# Selecting from crystals of two elements on the basis of elastic constant C44

To find which of 8 crystals of two elements reaches an elastic constant C44 of 23.6 GPa within 1.0 GPa, calculations with WC in Quantum ESPRESSO are made candidate by candidate.

For each candidate, earlier calculations give the mean nearest-neighbour distance shown in the table.

| candidate | structure | mean nearest-neighbour distance (Å) |
|---|---|---|
| LaMg | CsCl type | 3.3885 |
| TiN | rock salt | 2.1062 |
| HgS | zinc blende | 2.5526 |
| Al2Co | antifluorite | 2.4276 |
| HgSe | zinc blende | 2.6622 |
| VSe | rock salt | 2.6087 |
| PbSe | rock salt | 3.0509 |
| HgTe | zinc blende | 2.8311 |

Since earlier results for crystals of two elements show a larger mean nearest-neighbour distance mostly going with a lower elastic constant C44, the candidates are chosen accordingly. First comes VSe, with an elastic constant C44 of 3.8 GPa. Next, because the value is too low, comes Al2Co, whose mean nearest-neighbour distance of 2.4276 Å is smaller. Its result is 49.3 GPa. By a linear estimate from the last two results, the target corresponds to a mean nearest-neighbour distance of about 2.5299 Å. The closest remaining candidate, HgS at 2.5526 Å, gives 23.4 GPa. Since this is within the tolerance of the target value, this crystal is the one that was looked for, found after three runs.